We have 9 crystals that contain rhenium. We want one whose density of states near the Fermi level is 0.78 states/eV per atom, give or take 0.02 states/eV per atom. Candidates are calculated one by one with PBEsol in FLEUR. The geometries come from an earlier relaxation with PBE. We start from the mean atomic mass, which is known for all candidates:

```
candidate           mean atomic mass (u)
NiReP (P-62m)                       92.0
ReMo (Cmm2)                        141.1
Ti2RuRe (Heusler)                   95.8
Ba2HfReO6 (P4/mmm)                  73.5
Ru3Re (P6_3/mmc)                   122.4
TiRe2Mo (Heusler)                  129.1
AgRe (Cmmm)                        147.0
Re3B (Cmcm)                        142.4
FeCuRe2 (Pmm2)                     123.0
```

Among crystals that contain rhenium, a higher mean atomic mass mostly goes with a higher density of states near the Fermi level. We use this to choose the next candidate.

The first candidate is Ru3Re. Its density of states near the Fermi level comes out at 0.72 states/eV per atom. Too low. The next candidate should have a higher mean atomic mass. We take TiRe2Mo (129.1 u), which gives 0.40 states/eV per atom. This goes the wrong way. TiRe2Mo breaks the rule of thumb, which shows that the mean atomic mass alone does not decide. The search continues. A higher mean atomic mass should bring the value up. So we try AgRe, at 147.0 u. The result is 0.79 states/eV per atom. That is the crystal we wanted. It took three runs.